### Target band gap for Ge3N4 (I-43d): search over share of Ge replaced by Si

For Ge3N4 (I-43d), the share of Ge replaced by Si giving a band gap of 3.6 eV within 0.1 eV is located by calculations with PBE in VASP 6.6.1. Calculations are available only at the following settings: 0, 16.7, 50, 83.3 and 100 %.

A first calculation at 0 % gives 1.6 eV. The first run used the extreme setting at one end of the available range, and its value was already too low. Only settings on one side of it could therefore raise the value, and the next run used 16.7 %, which gave 2.0 eV.

A linear estimate based on the last two runs points to about 84 %, and the nearest available setting, 83.3 %, yields 3.6 eV. The result agrees with the target of 3.6 eV within the tolerance, so no further runs were made.